Using PBEsol as run in the unnamed plane-wave code, calculations are performed for Sr2NbRuO6 (I4/m) at several values of the biaxial strain in the (001) plane until its volume per atom lies within 0.020 Å³ of 12.590 Å³. Runs can be carried out only at -1.5, -0.75, 0, +0.75 and +1.5 %, so the answer has to be found among these settings.

The initial run is made at -0.75 % and gives 12.214 Å³. So far the value is too low. Since stretching a crystal usually gives it more volume, the next setting should lie on the side that corrects this, and +0.75 % was chosen. It gave 12.463 Å³. By a linear estimate from the two most recent runs, the target lies at about +1.52 %. The calculation at the nearest available setting, +1.5 %, gives 12.593 Å³. This is within the tolerance, and the search ends here after three runs.

The following table gathers the runs described above and gives them in the order in which they were done.

| strain (%) | volume per atom (Å³) |
|---|---|
| -0.75 | 12.214 |
| 0.75 | 12.463 |
| 1.5 | 12.593 |